Which of 9 crystals that contain strontium has a refractive index of 2.433, within 0.040? We calculated the refractive index with PBEsol in Quantum ESPRESSO 7.5, one candidate at a time.

Earlier calculations provide the band gap for all candidates. The table lists them.

| candidate | band gap (eV) |
|---|---|
| SrCaTi2O6 (I-42m) | 2.234 |
| Sr2TeSe (P4/mmm) | 1.697 |
| NaSrAs (half-Heusler) | 1.274 |
| NaSrP (half-Heusler) | 1.563 |
| SrCl2 (Pnnm) | 5.268 |
| Sr2TaInO6 (I4/m) | 4.260 |
| Sr2TeS (P4/mmm) | 1.729 |
| SrCdF4 (R-3m) | 4.065 |
| SrHgO2 (R-3m) | 2.453 |

Among crystals that contain strontium, a larger band gap mostly goes with a lower refractive index, according to earlier results. This trend guided the search.

For NaSrAs, the first candidate, the refractive index is 2.559. The value is too high. The next candidate, Sr2TeS, has a larger band gap of 1.729 eV and gives 2.368. The linear estimate for the band gap is 1.574 eV. Among those left, NaSrP is closest, at 1.563 eV. Its value is 2.471. This is the crystal that was sought.